Question: at which share of Hf replaced by Zr does the static permittivity of HfO2 (P2_1/c) reach 18.8, within 0.1? I answer it with r2SCAN calculations in the unnamed plane-wave code. My calculations are restricted to 0, 25, 50, 75 and 100 %, so the answer has to come from those runs.

First run at 100 %: 20.1. The first run already sat at an end of the available settings and gave a value that is too high. Only one direction is left to try. I took 75 %, which gives 19.4. Drawing a straight line through the last two results, I expect the target near 54 %. I run the closest setting, 50 %, and get 18.8. That is within the tolerance, so I stop here after three runs.